The task: find the pressure at which AgSbSe2 (P3m1) has a lattice parameter c of 5.9637 Å, give or take 0.0200 Å. Calculations with r2SCAN, run in VASP, will answer it. You cannot pick any value you like here. Runs are possible at 0, 2, 4 and 6 GPa, and at no other settings.

To begin, a run at 0 GPa yields 6.2254 Å. So far the value is too high. Since pressure usually shortens the lattice parameters, the next setting should lie on the side this points to, so we try 2 GPa. It gives 6.0777 Å.

Using a straight line through the two latest results, the estimate is about 3.5 GPa. The closest setting we can use is 4 GPa, and it yields 5.9567 Å. That is within the tolerance of the target, so the search is finished.